**Searching among films that contain lead for a wanted ionisation energy**

Our goal is an ionisation energy of 5.31 eV, within 0.03 eV, and the candidates are 11 films that contain lead. Each is calculated separately with HSE06 using VASP 6.6.1. The structures used here were not relaxed with the same method but had been relaxed beforehand with PBE.

Earlier calculations give the band gap of each candidate, and these values are listed in the table below.

```
candidate,crystal structure,film,band gap (eV)
Pb6SeS5(100),C2/m,12.8 Å,1.7
SnPb4Te4Se(100),Imm2,9.1 Å,1.2
PbS(110),rock salt,4.2 Å,2.5
Pb5Se4S(100),Immm,8.7 Å,1.7
HfAl2PbO6(11-20),P-3m1,5.2 Å,3.1
Sn4PbTe5(110),I4/mmm,6.4 Å,1.1
HfPbS3(010),Pnma,5.7 Å,2.6
Pb4SeS3(11-20),R-3m,10.7 Å,0.7
SnPbTe2(11-20),R-3m,4.6 Å,1.4
Pb5Te2Se3(100),C2/m,19.4 Å,1.0
Pb3TeSeS(11-20),P3m1,8.9 Å,1.8
```

In earlier results for films that contain lead, a larger band gap has mostly been accompanied by a higher ionisation energy. We use this trend to decide which of the candidates to examine.

We start with Pb5Se4S(100), for which the calculation gives 5.20 eV. The result falls short of the target. We therefore choose Pb3TeSeS(11-20), with its larger band gap of 1.8 eV, and the calculation gives 5.18 eV. Pb3TeSeS(11-20) brings the value further from the target, contrary to the guide. The band gap is therefore not all that counts, and the search continues. Since the value lies below the target, we turn to a crystal with a larger band gap, namely PbS(110) with 2.5 eV, and obtain 5.32 eV. This is within the tolerance around the target of 5.31 eV, so the crystal sought has been found.